Which of 9 films with (0001) faces has a maximum atomic spin moment of 2.70 μB, within 0.10 μB? We calculate the maximum atomic spin moment for one candidate at a time, with LDA in VASP. The geometries are those relaxed with PBE, not with the method used for the values. We already know the density of states near the Fermi level of every candidate from earlier calculations. Here they are.

| candidate | crystal structure | film | DOS within 0.2 eV of the Fermi level (states/eV per atom) |
|---|---|---|---|
| Fe3Co2(0001) | – | 8 Å, Co at the surface | 1.025 |
| Ti9In2Sn(0001) | – | 7 Å, In at the surface | 1.615 |
| Zr2Ti9Sn(0001) | – | 7 Å, Zr at the surface | 2.075 |
| Ti9SnPb2(0001) | – | 7 Å, Pb at the surface | 1.829 |
| MnFe3Co(0001) | – | 8 Å, Mn at the surface | 1.395 |
| Mg2MnAu(0001) | – | 8 Å, Mn at the surface | 0.528 |
| VSi2(0001) | P6_422 | 6.4 Å | 1.084 |
| Fe3CoPd(0001) | – | 8 Å, Pd at the surface | 1.133 |
| Fe3CoNi(0001) | – | 8 Å, Ni at the surface | 0.989 |

Earlier data on films with (0001) faces show a trend. Those with a higher density of states near the Fermi level mostly have a smaller maximum atomic spin moment. We let this trend guide the search.

Zr2Ti9Sn(0001) goes first. It gives 0.00 μB.

Below the target. Next comes Fe3CoPd(0001), with a lower density of states near the Fermi level of 1.133 states/eV per atom. It gives 2.76 μB.

So this crystal is the one we want. The search ends.